This section determines the pressure for which CdHgTeS (R3m) has a volume per atom of 29.06 Å³, with a tolerance of 0.04 Å³. The calculations were done with VASP 6.6.1 at the PBEsol level. Permitted settings for the runs: 0, 0.5, 1 and 1.5 GPa.

A first calculation at 0 GPa yields 29.66 Å³.

Given that the present value is too high and that pressure lowers the volume per atom, the appropriate next setting is 1 GPa. It gives 29.08 Å³.

This meets the target of 29.06 Å³ within the tolerance, and the search stops here.